### Searching crystals that contain bismuth for a wanted effective electron mass

The task is to find, among 8 crystals that contain bismuth, a crystal with an effective electron mass of 0.110 mₑ give or take 0.006 mₑ. We work through the candidates one by one, using rev-vdW-DF2 in VASP 6.6.1. Earlier calculations give us a starting point: the band gap of each candidate, shown in the table below.

| candidate | structure | band gap (eV) |
|---|---|---|
| BiSb3S8 | Cm | 0.927 |
| AgBiNF | P3m1 | 1.099 |
| BiTeCl | P6_3mc | 1.141 |
| BiSbTeSe2 | P2/m | 0.327 |
| ScGeBi3S7 | P3m1 | 0.893 |
| BiBr | C2/m | 0.484 |
| LiBiNF | P3m1 | 1.474 |
| Bi2S3 | C2/m | 0.508 |

When choosing among crystals that contain bismuth, it helps that a larger band gap has mostly gone with a larger effective electron mass in earlier results for such crystals. We let this guide the search. Starting with ScGeBi3S7, we find an effective electron mass of 0.243 mₑ. The result is above the target. We therefore move to a smaller band gap and try Bi2S3 (0.508 eV), which gives 0.206 mₑ. Too high. The next candidate should have a smaller band gap, so we pick BiSbTeSe2, with 0.327 eV, and get 0.113 mₑ. This is the crystal we were looking for.